The goal is to find, among 14 crystals of space group Imm2, a crystal with a Young's modulus of 214 GPa. A deviation of 6 GPa is accepted. The Young's modulus of each candidate is computed separately with PBEsol in the unnamed code.

Earlier calculations provide one mean nearest-neighbour distance per candidate. The table lists these values.

```
candidate	mean nearest-neighbour distance (Å)
ZrV2CN2	2.052
Ga5AsP4	2.362
Al5As4P	2.423
Zn4CdTe4Se	2.572
Sr2Ca2Sb2O	2.750
CuSi2P3	2.228
Ga2InN3	1.976
ScGa2InO6	1.977
In3SbAsP	2.639
Al3SbAsP	2.465
MgZn4S3O2	2.082
Al2Ga3Sb4As	2.600
Ga3SbAsP	2.456
LiIn2BiSeS	2.576
```

For crystals of space group Imm2, earlier results link the mean nearest-neighbour distance and the Young's modulus. Where the mean nearest-neighbour distance is larger, the Young's modulus is mostly lower. This guides the selection.

The search begins with ScGa2InO6, which gives a Young's modulus of 206 GPa. The target is higher than this result. A candidate with a smaller mean nearest-neighbour distance is therefore chosen. Ga2InN3, at 1.976 Å, gives 215 GPa. This is the crystal that was looked for. No further candidates need to be checked.